Using PBE in GPAW 26.7.0, candidates from 9 films with (001) faces that contain magnesium are calculated in turn to find a work function of 3.653 eV, within 0.050 eV. From earlier calculations, mean nearest-neighbour distance for each candidate is as follows.

| candidate | crystal structure | film | mean nearest-neighbour distance (Å) |
|---|---|---|---|
| Mg2Zn(001) | – | 10 Å, Mg at the surface | 2.9282 |
| MgZnCd(001) | – | 10 Å, Cd at the surface | 2.9164 |
| MgAl2Cu(001) | Cmcm | 3.6 Å | 2.5481 |
| MgIn2(001) | – | 12 Å, Mg at the surface | 3.1000 |
| SrMgFeO4(001) | – | 12 Å, Mg at the surface | 2.0219 |
| MgZnIn(001) | – | 10 Å, In at the surface | 2.8709 |
| MgCuAs(001) | P4/nmm | 19.0 Å | 2.6273 |
| MgZnAg(001) | – | 10 Å, Ag at the surface | 2.8325 |
| MgZnCuO3(001) | – | 9 Å, Cu at the surface | 2.0713 |

Guide for the choice: in earlier results for films with (001) faces that contain magnesium, mean nearest-neighbour distance and work function mostly move in opposite directions, a larger mean nearest-neighbour distance with a smaller work function. A first calculation for MgCuAs(001) gives 3.285 eV. To raise the result, the next crystal has a smaller mean nearest-neighbour distance: MgZnCuO3(001), at 2.0713 Å. Its calculation gives 5.691 eV. Linear estimate from the last two results: a mean nearest-neighbour distance of about 2.5423 Å. Next is MgAl2Cu(001) (2.5481 Å), the closest left, with 4.077 eV. Search closed without a match. The results so far and the search rule put the wanted mean nearest-neighbour distance between 2.5481 Å and 2.6273 Å, but no untried candidate falls in that range. Closest: MgCuAs(001), at 3.285 eV.